Matching a target formation energy among crystals that contain scandium

The aim is to find, among 14 crystals that contain scandium, one with a formation energy of -0.951 eV/atom, give or take 0.100 eV/atom. Candidates are calculated one by one with MACE-MPA-0 in MACE 0.3.16. For every candidate, earlier calculations provide the mean nearest-neighbour distance, listed below.

| candidate | mean nearest-neighbour distance (Å) |
|---|---|
| ScHf5FeSb2 (Amm2) | 2.79 |
| BaSc2ZrO6 (R32) | 2.08 |
| YScTi2O6 (P2_1/c) | 2.00 |
| ScRuP (P-62m) | 2.54 |
| ScAuSn (P6_3/mmc) | 2.87 |
| MgScAu6 (P-6m2) | 2.93 |
| ScCu2PS2 (I4/mmm) | 2.42 |
| Sc2TaNbO8 (Pnc2) | 1.98 |
| ScIn2BN4 (C2/m) | 2.06 |
| ScGa11Ge6O30 (P1) | 1.84 |
| Sc3Al3Ga2N8 (Pm) | 1.95 |
| ScNbP2 (Pmc2_1) | 2.56 |
| Sc6Ga2O (Fm-3m) | 2.39 |
| LiSc (P4/nmm) | 3.07 |

Earlier results for crystals that contain scandium show that those with a larger mean nearest-neighbour distance mostly have a higher formation energy, which helps guide the choice. We start with ScAuSn. Its formation energy comes out at -0.611 eV/atom. Too high, so the next pick has a smaller mean nearest-neighbour distance. That is ScHf5FeSb2, at 2.79 Å, and it comes out at -0.424 eV/atom. The result for ScHf5FeSb2 moved away from the target, against the rule of thumb, so mean nearest-neighbour distance is not all that counts. The search goes on. Since the result exceeds the target, the next choice is ScNbP2, whose mean nearest-neighbour distance of 2.56 Å is smaller. It yields -0.914 eV/atom. This crystal meets the target, so the search is done.